The aim is to find the biaxial strain in the (001) plane at which the in-plane stress of InAgSe2 (I-42d) reaches 0.8 GPa, within 0.1 GPa. Calculations with PBEsol in the unnamed plane-wave code are used to answer this. Calculations are available only at the settings -2, -1, +1 and +2 %.

A first calculation at -2 % gives a value of -0.9 GPa. The value so far is too low. Since more stretching needs more tensile stress, the next run used +1 %, which gave 0.4 GPa. A linear estimate from the last two results places the target near +1.9 %. The closest setting that can be used is +2 %, and it yields 0.8 GPa. This meets the target of 0.8 GPa within the tolerance, and the search concludes after three runs.

Each run mentioned above appears in the table below, listed in the order of its calculation.

```
strain (%)  in-plane stress (GPa)
-2                           -0.9
1                             0.4
2                             0.8
```